Which biaxial strain in the (0001) plane gives the wanted band gap for Li2TaNbO6 (R-3)

This search looks for the biaxial strain in the (0001) plane that gives Li2TaNbO6 (R-3) a band gap of 2.820 eV. The tolerance is 0.007 eV. Each run uses PBE in ABINIT. Settings are fixed in advance. They are 0, +1.2, +2.4 and +3.6 %, and runs are possible at these only.

The opening run uses +2.4 %. It yields 2.741 eV. Too low so far. To find the direction, the next run is at 0 %. The result is 2.821 eV. The target is met. The search ends here, after two runs.